Using biaxial strain in the (001) plane to adjust the minimum direct gap of SrBiO3 (P2_1/c)

Calculations with HSE06@PBE in GPAW are used to answer one question: at which biaxial strain in the (001) plane does SrBiO3 (P2_1/c) reach a minimum direct gap of 1.61 eV, within 0.02 eV? A different method, r2SCAN, was used to relax the structures first. Only a fixed set of settings can be run: 0, +1.5, +3 and +4.5 %.

A first calculation at +3 % gives 1.72 eV. The result is too high, but one point alone does not show the direction. A second run at +4.5 % gives 1.61 eV. The result lies within the tolerance, so no further runs are needed.